Using PBE in VASP 6.6.1, we look for the biaxial strain in the (0001) plane that brings the mean nearest-neighbour distance of ZrMo2N3 (P-3m1) to 2.1933 Å, within 0.0020 Å. We can run calculations at -2, -1, 0, +1 and +2 % and at no other settings.

The search begins with a run at 0 %, giving 2.1773 Å.

The current value is too low. It is known that stretching a crystal usually moves its atoms apart, so +2 % is the sensible next step. The run at +2 % gives 2.1946 Å.

The run at +2 % gives 2.1946 Å, which meets the target, so the search ends here after two runs.